This section looks for a minimum direct gap of 2.61 eV among 10 crystals that contain aluminium, with a tolerance of 0.09 eV. Calculations use PBEsol+D3(BJ) in VASP 6.6.1 and are done one by one. Relaxation of the structures was done earlier with PBE+D3(BJ), not with the method used here. The mean atomic mass of each candidate is already known. It is listed below.

| candidate | structure | mean atomic mass (u) |
|---|---|---|
| AlB3N4 | Imm2 | 14 |
| AlInS3 | Cm | 48 |
| AlB5N6 | P-62m | 14 |
| Al4Se3S3 | P2/m | 44 |
| AlB3P2N2 | Pmm2 | 19 |
| AlGaIn2N4 | Pmm2 | 48 |
| AlOF | Pmmn | 21 |
| AlGaB2N4 | Pmm2 | 22 |
| AlAuSe2 | Pmn2_1 | 95 |
| Al2TeSe | R3m | 65 |

For crystals that contain aluminium, a higher mean atomic mass mostly goes with a smaller minimum direct gap. The choice of candidate follows this. The search begins with AlB3P2N2. The calculated minimum direct gap is 1.14 eV. The value is below the target, so we pick a lower mean atomic mass. AlB3N4 has 14 u and gives 2.67 eV. This is the crystal sought. The search ends after two runs.